We looked for the pressure at which KNa2Sb (Heusler) has an isotopically pure lattice thermal conductivity at 300 K of 1.3 W/(m K), to within 0.2 W/(m K), using PET-MAD-S 1.6 in UPET. The possible settings were 0, 1.5, 3 and 6 GPa, and runs were restricted to these.

The first run, at 6 GPa, gave 5.0 W/(m K). After the first run at the end of the range gave too high a value, the only settings left were on one side of it. We ran 3 GPa next. The result was 3.4 W/(m K). A linear estimate from the last two runs gave about -0.9 GPa. At 0 GPa, the nearest available setting, the result was 1.4 W/(m K). That result met the target of 1.3 W/(m K), and no further runs were made.

Below, the runs described so far are listed in the order they were carried out.

| pressure (GPa) | lattice thermal conductivity at 300 K, single isotopes (W/(m K)) |
|---|---|
| 6 | 5.0 |
| 3 | 3.4 |
| 0 | 1.4 |